### Finding the biaxial strain in the (110) plane at which Ba2ZrTiO6 (Fm-3m) reaches a target maximum zone-centre phonon frequency without LO shift

The task is to tune the biaxial strain in the (110) plane for Ba2ZrTiO6 (Fm-3m) until its maximum zone-centre phonon frequency without LO shift is 805.8 cm⁻¹, give or take 3.0 cm⁻¹. Each run is a PBEsol calculation in the unnamed code. The setting is limited to a fixed set. It can take -1.6, -0.8, 0, +0.8 and +1.6 %, and nothing in between.

At 0 %, the first run gives 778.8 cm⁻¹. Too low. With one point the direction is unclear. A second run at +1.6 % gives 754.0 cm⁻¹. The last two runs define a straight line. It meets the target at roughly −1.74 %. At −1.6 %, the nearest setting, we get 806.6 cm⁻¹. Close enough. The search stops after three runs.